For Sc3Al4GaN8 (Cm), the biaxial strain in the (010) plane is varied until the in-plane stress comes to -2.8 GPa, within 0.5 GPa. The calculations use MACE-MPA-0+D3(BJ) in MACE. Only the settings -2, -1, +1 and +2 % are available for runs.

Starting at +1 % gives 2.7 GPa. The current value is too high. Since more stretching needs more tensile stress, the next run uses -2 %, which gives -4.7 GPa.

A linear estimate from the last two runs puts the target near -1.2 %. The next run is at -1 %, the closest setting available, and gives -2.5 GPa. This matches the target within tolerance. Three runs in total.